How to find the pressure that gives In2CuAg (Pmm2) a wanted lattice parameter b

Here we search for the pressure that gives In2CuAg (Pmm2) a lattice parameter b of 4.31 Å, with a tolerance of 0.01 Å, by running PBEsol calculations in VASP. Runs are available at 0, 4, 8 and 16 GPa and at no other settings.

We start at 0 GPa and get 4.33 Å.

It helps to recall that pressure usually shortens the lattice parameters. With the value too high, this points us toward 4 GPa, which gives 4.31 Å.

We are now close enough to the target of 4.31 Å, and the search is complete after two runs.